### Finding the pressure that gives TaSiSnC (Pmm2) the wanted density of states near the Fermi level

This page tracks a search: what pressure brings the density of states near the Fermi level of TaSiSnC (Pmm2) to 0.564 states/eV per atom, to within 0.010 states/eV per atom? The calculations use LDA in Quantum ESPRESSO. A relaxation with PBE provides the crystal structures for these calculations. We pick the answer from 0, 5, 10 and 20 GPa, because those are the only settings we can run.

At 20 GPa, the first calculation yields 0.442 states/eV per atom. Our first run sits at an extreme setting, and its value comes out too low. Only settings on one side remain, so we try 5 GPa next, which gives 0.540 states/eV per atom. A straight line through the last two points meets the target at roughly 1.3 GPa. At 0 GPa, the nearest setting, we get 0.592 states/eV per atom. We find no setting that hits 0.564 states/eV per atom. The results for 0 GPa and 5 GPa sit on either side of it, both outside the tolerance. Of the two, 5 GPa is closer, with 0.540 states/eV per atom. A straight line through both results crosses 0.564 states/eV per atom near 2.7 GPa.